Finding the share of Nb replaced by W that gives Nb (bcc) a target density

For Nb (bcc), which share of Nb replaced by W brings the density to 9.84 g/cm³, within 0.50 g/cm³? Each trial is an AM05 calculation in VASP. The available settings are 0, 25, 50, 75 and 100 %. There are no runs at any other setting.

At 0 %, the result is 8.87 g/cm³.

Too low at an extreme setting means the search can only move one way. The next run uses 25 % and returns 11.40 g/cm³. The search ends without a match. The target of 9.84 g/cm³ falls between the results for 0 % and 25 %, which are neighbours, but both miss the tolerance. 0 % comes closest with 8.87 g/cm³. Interpolating linearly gives about 10 % for the target.